Finding a crystal with a given maximum zone-centre phonon frequency without LO shift among crystals of space group Pm-3m that contain fluorine

The aim is to find a crystal among 11 crystals of space group Pm-3m that contain fluorine whose maximum zone-centre phonon frequency without LO shift is 379.2 cm⁻¹, accurate to 5.0 cm⁻¹. Candidates are run one at a time with PBE in VASP. From previous calculations, the mean nearest-neighbour distance of each candidate is as follows.

<table>
<tr><th>candidate</th><th>mean nearest-neighbour distance (Å)</th></tr>
<tr><td>Ca3PF3</td><td>2.651</td></tr>
<tr><td>BaSr3F8</td><td>2.567</td></tr>
<tr><td>Ba3CdF8</td><td>2.529</td></tr>
<tr><td>Ba3CaF8</td><td>2.537</td></tr>
<tr><td>Mg3PbF8</td><td>2.261</td></tr>
<tr><td>Sr3CaF8</td><td>2.463</td></tr>
<tr><td>Zn3CdF8</td><td>2.234</td></tr>
<tr><td>Ba3PbF8</td><td>2.646</td></tr>
<tr><td>Ca3CdF8</td><td>2.386</td></tr>
<tr><td>Sr3CdF8</td><td>2.459</td></tr>
<tr><td>Ca3PbF8</td><td>2.426</td></tr>
</table>

Among crystals of space group Pm-3m that contain fluorine, a larger mean nearest-neighbour distance has mostly gone with a lower maximum zone-centre phonon frequency without LO shift in earlier results. We use this to choose the next candidate.

A first calculation, for Ba3CdF8, yields a maximum zone-centre phonon frequency without LO shift of 326.5 cm⁻¹. Since the value is too low, a crystal with a smaller mean nearest-neighbour distance comes next. That is Ca3CdF8, at 2.386 Å, and it yields 380.3 cm⁻¹. That matches the target of 379.2 cm⁻¹, and the search stops after two runs.